The pressure at which Ga2GeS4 (R-3m) reaches a given lattice parameter c

The task here is to find the pressure at which the lattice parameter c of Ga2GeS4 (R-3m) comes to 33.1834 Å, within 0.1000 Å. We answer it by calculation with rev-vdW-DF2 in VASP 6.6.1. Calculations are available only at the following settings: 0, 2, 4 and 8 GPa.

Starting at 0 GPa, we find 35.5214 Å. It helps here to recall that pressure usually shortens the lattice parameters. The value obtained so far is too high, so the next run uses 4 GPa, on the side this indicates, and yields 34.0151 Å. Drawing a straight line through the last two results, we expect the target at about 6.2 GPa. The closest setting we can use is 8 GPa. It gives 33.2006 Å. That is within the tolerance, and the search stops here.